**Maximum atomic spin moment as a selection criterion for films that contain platinum**

Which of 13 films that contain platinum has a maximum atomic spin moment of 2.87 μB, within 0.09 μB? The maximum atomic spin moment is calculated with PBE in FLEUR MaX-R8.1, one candidate at a time. The structures used here come from an earlier relaxation with PBEsol. Values of density of states near the Fermi level, known from earlier calculations, are as follows for each candidate.

<table>
<tr><th>candidate</th><th>crystal structure</th><th>film</th><th>DOS within 0.2 eV of the Fermi level (states/eV per atom)</th></tr>
<tr><td>Fe2Ni3Pt3(111)</td><td>–</td><td>8 Å, Pt at the surface</td><td>0.7</td></tr>
<tr><td>Ni3Pt(111)</td><td>Cu3Au type</td><td>8.3 Å</td><td>1.6</td></tr>
<tr><td>FeCoPt(0001)</td><td>–</td><td>12 Å, Pt at the surface</td><td>0.8</td></tr>
<tr><td>NiPtIr(0001)</td><td>–</td><td>13 Å, Ir at the surface</td><td>1.5</td></tr>
<tr><td>NiPt2(0001)</td><td>–</td><td>13 Å, Pt at the surface</td><td>1.4</td></tr>
<tr><td>V2PtIr(110)</td><td>–</td><td>8 Å, Pt at the surface</td><td>1.3</td></tr>
<tr><td>CoPt(110)</td><td>P4/mmm</td><td>11.3 Å</td><td>1.3</td></tr>
<tr><td>Ni6CuPt(111)</td><td>–</td><td>8 Å, Pt at the surface</td><td>1.5</td></tr>
<tr><td>Ni2Pt(001)</td><td>–</td><td>10 Å, Pt at the surface</td><td>1.5</td></tr>
<tr><td>CrPtTe2(11-20)</td><td>P-3m1</td><td>8.4 Å</td><td>0.7</td></tr>
<tr><td>Ni4Pd2Pt3(001)</td><td>–</td><td>12 Å, Pd at the surface</td><td>1.5</td></tr>
<tr><td>Al3Co5Pt2(110)</td><td>–</td><td>10 Å, Pt at the surface</td><td>0.9</td></tr>
<tr><td>VPt3(100)</td><td>I4/mmm</td><td>7.7 Å</td><td>1.1</td></tr>
</table>

For films that contain platinum, earlier results suggest that a higher density of states near the Fermi level usually comes with a smaller maximum atomic spin moment, so the choice follows that trend.

The search begins with CoPt(110), and the result is 2.02 μB. The result is below the target. The next candidate should have a lower density of states near the Fermi level, and Al3Co5Pt2(110) (density of states near the Fermi level 0.9 states/eV per atom) gives 1.42 μB. The result for Al3Co5Pt2(110) moved away from the target, contrary to the rule of thumb. The density of states near the Fermi level is therefore not all that determines the result. The search continues. Since the value falls short of the target, we turn to a crystal with a lower density of states near the Fermi level, Fe2Ni3Pt3(111) (0.7 states/eV per atom). Its result is 2.91 μB. Since this value is within the tolerance of the target, the crystal is the one sought, found after three runs.